Among 13 crystals that contain vanadium, one with a net spin moment per atom of 0.172 μB, within 0.020 μB, is to be found. Candidates are calculated one by one with PW91 in SIESTA 5.4.2. The crystal structures used here had been relaxed beforehand with PBEsol. The table below lists the density of states near the Fermi level for each candidate, taken from earlier calculations.

```
candidate	DOS within 0.2 eV of the Fermi level (states/eV per atom)
VFeC (P3m1)	0.9
La2VFeS6 (Fm-3m)	0.8
VMnC2 (Amm2)	0.6
VPtSi (half-Heusler)	0.8
VNiSi (half-Heusler)	1.3
VO2 (P4_2/mnm)	0.5
VSnO4 (Cmmm)	0.2
VWO5 (Amm2)	0.3
V2AlGaO6 (R3)	0.5
VBO3 (R-3c)	0.4
NaLiV2Se4 (P2/m)	0.9
TiVSi (half-Heusler)	1.0
HfV (WC type)	1.3
```

We can be guided by a trend seen before in crystals that contain vanadium: those with a higher density of states near the Fermi level mostly have a larger net spin moment per atom.

The first candidate is VFeC, and its net spin moment per atom comes out as 0.397 μB. Since the value is too high, we look for a lower density of states near the Fermi level. VMnC2, at 0.6 states/eV per atom, gives 0.174 μB. This crystal meets the requirement, and we stop here after two runs.